The aim is the biaxial strain in the (100) plane at which SiSn (Cm) has a volume per atom of 27.264 Å³, within 0.070 Å³. Runs with PET-OMAD-S in UPET 0.3.1 are used to find it. The available settings are limited to -2, -1, 0, +1 and +2 %.

The first run, at +1 %, gives 27.030 Å³. So far the value was too low. The next setting, +2 %, lies on the side indicated by the fact that stretching a crystal usually gives it more volume. Its result was 27.402 Å³. The search ends without a match. The target of 27.264 Å³ lies between the results for +1 % and +2 %, which are adjacent settings. Neither is within the tolerance. The nearer one is +2 %, with 27.402 Å³, and linear interpolation puts the target at about +1.6 %.